A density of 6.75 g/cm³, to within 0.10 g/cm³, is sought among 11 crystals with the spinel structure that contain oxygen. One candidate at a time is calculated with MACE-MPA-0 in MACE.

The candidates are listed below together with their known mean atomic mass.

<table>
<tr><th>candidate</th><th>mean atomic mass (u)</th></tr>
<tr><td>FeRh2O4</td><td>46.5</td></tr>
<tr><td>MgIr2O4</td><td>67.5</td></tr>
<tr><td>PdRh2O4</td><td>53.7</td></tr>
<tr><td>CdFe2O4</td><td>41.2</td></tr>
<tr><td>GeFe2O4</td><td>35.5</td></tr>
<tr><td>ZnAl2O4</td><td>26.2</td></tr>
<tr><td>Co2CuO4</td><td>35.1</td></tr>
<tr><td>FeAl2O4</td><td>24.8</td></tr>
<tr><td>MgTi2O4</td><td>26.3</td></tr>
<tr><td>HfFe2O4</td><td>50.6</td></tr>
<tr><td>MgSc2O4</td><td>25.5</td></tr>
</table>

Earlier results for crystals with the spinel structure that contain oxygen show that a higher mean atomic mass mostly goes with a higher density. This is used to guide the choice of candidates.

The search is begun with GeFe2O4, for which 5.23 g/cm³ is obtained. As the value lies below the target, HfFe2O4 is selected, having a higher mean atomic mass of 50.6 u. It gives 6.69 g/cm³. The target, 6.75 g/cm³, is met by this crystal, which is therefore the one sought.